**Search among films that contain germanium for a target ionisation energy**

Here, 15 films that contain germanium are candidates, and the task is to find one whose ionisation energy is 9.366 eV, within 0.200 eV. Ionisation energy is calculated for each in turn with PBE0@PBE in GPAW 26.7.0. PBEsol was used beforehand to relax the crystal structures. For the candidates, earlier calculations provide the band gap listed here.

```
candidate       crystal structure              film  band gap (eV)
In2Ge2O7(110)                C2/m            10.5 Å            4.1
SiGeO4(001)                P2_1/c             9.4 Å            5.1
SiGe(110)             zinc blende   5.9 Å, H-capped            2.8
Si3Ge2(100)                  C2/m   9.8 Å, H-capped            2.2
GeTe(11-20)                   R3m            10.4 Å            1.4
MgGeSe3(11-20)                R3c            13.2 Å            1.9
Al4GeO8(001)                 C2/m            15.1 Å            4.6
MgGeN2(100)                Pna2_1            13.7 Å            3.4
MgGeO3(11-20)                 R-3             9.9 Å            5.1
GeO2(100)                P4_12_12             7.5 Å            5.4
Ge2TeS(010)                    Cm             8.0 Å            1.8
GeSnO4(100)               P-42_1m             4.6 Å            5.0
Si5Ge(010)                   Imm2   5.8 Å, H-capped            2.8
Si2Ge3Sn(100)               I-4m2   8.1 Å, H-capped            2.2
Si2Ge(110)                   C2/m  11.1 Å, H-capped            2.4
```

The choice is guided by earlier results for films that contain germanium: those with a larger band gap mostly have a higher ionisation energy.

Starting with Si2Ge3Sn(100), the ionisation energy comes out as 5.047 eV. GeO2(100) follows, as its band gap of 5.4 eV is larger and the last result was too low. The result is 9.336 eV. With the target of 9.366 eV met within the tolerance, this crystal is the one that was looked for.